This memo tracks a search: for Ti4CN3 (Pmmm), what biaxial strain in the (001) plane brings the mean nearest-neighbour distance to 2.1244 Å within 0.0010 Å? Each run uses PBEsol in Quantum ESPRESSO. We can run the calculations at 0, +1.5, +3 and +4.5 % and at no other settings.

First up is +1.5 %, giving 2.1166 Å. So far the result is too low. We know that stretching a crystal usually moves its atoms apart, so that points to +3 % as the next setting. It gives 2.1248 Å.

That result is within the tolerance, which wraps up the search after two runs. An interpolation between the runs gives about +2.93 % as the setting for exactly 2.1244 Å.